Screening crystals of space group P6_3mc by density

The aim is a crystal with a density of 6.73 g/cm³, within 0.30 g/cm³, chosen from 12 crystals of space group P6_3mc. Candidates are calculated one by one with PET-OMAD-S in UPET 0.3.1. For every candidate the mean atomic mass is known in advance, as the following table shows.

```
candidate  mean atomic mass (u)
Ga2InP3                   57.86
VGaC2                     36.17
GaIn3N4                   58.78
NbGaC2                    46.66
MgHgPtSi                 112.02
SnC                       65.36
TaGaC2                    68.67
LiCuSb                    64.08
Zn2CdO3                   48.53
K6ZnS4                    38.93
WN                        98.92
Na2LiSb                   43.67
```

I rely on a pattern seen earlier for crystals of space group P6_3mc: those with a higher mean atomic mass mostly show a higher density. Starting with VGaC2, I get 5.07 g/cm³. The value falls short, so I look for a higher mean atomic mass and pick NbGaC2, at 46.66 u. Its result is 5.81 g/cm³. Drawing a straight line through the two latest points, I expect the target at a mean atomic mass of about 59.70 u. I take GaIn3N4, at 58.78 u, the nearest one left, and obtain 6.78 g/cm³. This is close enough to the target of 6.73 g/cm³, so I stop here with this crystal after three runs.